Which of the 12 crystals of space group P31m has a band gap of 1.99 eV, to within 0.08 eV? The band gap is calculated for one candidate at a time with PBEsol in VASP 6.6.1. Each candidate's mean nearest-neighbour distance has already been calculated. The values are summarised in the table below.

<table>
<tr><th>candidate</th><th>mean nearest-neighbour distance (Å)</th></tr>
<tr><td>Al2GaIn3Sb3As3</td><td>2.610</td></tr>
<tr><td>YSc3Al3In2N9</td><td>2.152</td></tr>
<tr><td>In6Sb5N</td><td>2.538</td></tr>
<tr><td>Al5GaP2N4</td><td>1.972</td></tr>
<tr><td>SiGe5Sn3C9</td><td>1.979</td></tr>
<tr><td>Hg6Te3SeS2</td><td>2.636</td></tr>
<tr><td>Si5Ge4Sn3</td><td>2.465</td></tr>
<tr><td>K3Nb3B2O12</td><td>1.814</td></tr>
<tr><td>GeSn5C6</td><td>2.091</td></tr>
<tr><td>GaIn5As2N4</td><td>2.185</td></tr>
<tr><td>Al2Ga9InN12</td><td>1.935</td></tr>
<tr><td>Zn5CdTe6</td><td>2.640</td></tr>
</table>

Earlier results for crystals of space group P31m show that those with a larger mean nearest-neighbour distance mostly have a smaller band gap, and this guides the choice of the next candidate.

The search starts with GeSn5C6. Its band gap comes out at 1.22 eV. Too low. The next choice is K3Nb3B2O12, whose mean nearest-neighbour distance of 1.814 Å is smaller, and it yields 2.35 eV. A linear estimate from the last two results suggests a mean nearest-neighbour distance of roughly 1.902 Å. The nearest remaining candidate is Al2Ga9InN12, at 1.935 Å, which yields 1.97 eV. This crystal meets the target of 1.99 eV, which concludes the search after three runs.